# Searching among crystals that contain iron for a chosen maximum zone-centre phonon frequency without LO shift

The task is to find which of 12 crystals that contain iron has a maximum zone-centre phonon frequency without LO shift of 163.04 cm⁻¹, give or take 3.00 cm⁻¹. Each candidate is calculated in turn with EAM, using LAMMPS. The starting point is the volume per atom of each candidate, which earlier calculations have already supplied:

| candidate | structure | volume per atom (Å³) |
|---|---|---|
| FeCoNi2 | Heusler | 11.3 |
| Fe2CoNi2Pt3 | Pmm2 | 12.2 |
| Fe5Co4Pd | P4/m | 11.7 |
| FePd | R-3m | 13.3 |
| Fe3Co2Pd5 | C2/m | 13.3 |
| Fe3Ni8Pt | C2/m | 11.2 |
| Fe3Co2Ni | P-3m1 | 11.4 |
| FeCoAgPb | F-43m | 17.1 |
| Fe9CoPt2 | C2/m | 11.5 |
| FeNi2Pt | Pmmm | 11.5 |
| FeCo2Pt | Pmm2 | 11.6 |
| Fe2Ni3Pt3 | Pmmm | 12.1 |

Previous results for crystals that contain iron point to a pattern. Those with a larger volume per atom tend to have a lower maximum zone-centre phonon frequency without LO shift, and this pattern steers the search.

1. We start with Fe9CoPt2. Its maximum zone-centre phonon frequency without LO shift is 323.12 cm⁻¹.
2. This is too high, so the next candidate should have a larger volume per atom: FeCoAgPb, with 17.1 Å³. It gives 164.31 cm⁻¹.

The value now falls within the accepted range around the target, so this is the crystal the search was after.